## Finding the biaxial strain in the (001) plane at which Si3Ge3SnC (Pm) attains a chosen mean nearest-neighbour distance

Using PET-OMat-S in UPET, I searched for the biaxial strain in the (001) plane at which the calculated mean nearest-neighbour distance of Si3Ge3SnC (Pm) equals 2.235 Å to within 0.002 Å. Calculations can be carried out only at the following settings: 0, +1, +2 and +3 %.

I began at 0 % and obtained 2.216 Å. It is known that stretching a crystal usually moves its atoms apart. As my value so far was too low, I moved to +1 %, where the calculation gave 2.222 Å.

The last two runs, joined by a straight line, point to about +3.2 %. At +3 %, the closest available setting, I obtained 2.238 Å. Since the results at +1 % and +3 % bracket the target, I chose +2 %, which lies between them. It gave 2.230 Å. Neither +2 % nor +3 % brought the result within the tolerance, although these adjacent settings bracket the target of 2.235 Å. The best of the two is +3 %, at 2.238 Å. By linear interpolation, the target would be met at approximately +2.6 %.